Determination of the biaxial strain in the (11-20) plane at which LuNi5 (P6/mmm) attains a specified maximum atomic spin moment

The biaxial strain in the (11-20) plane at which the maximum atomic spin moment of LuNi5 (P6/mmm) reaches 0.338 μB, within 0.004 μB, is sought. It is determined by calculations with revPBE in FLEUR. Prior to these calculations, all structures were relaxed using PBEsol. Runs are limited to the following settings: -2.4, -1.2, 0, +1.2 and +2.4 %.

Starting at −1.2 %, the calculation yields 0.318 μB. Too low a value is obtained, and with one run alone the direction cannot be judged. A second run at −2.4 % gives 0.282 μB. A straight line through the last two runs reaches the target at about −0.5 %. The nearest available setting, 0 %, gives 0.337 μB. The target of 0.338 μB is thus reached within the tolerance, and the search ends here.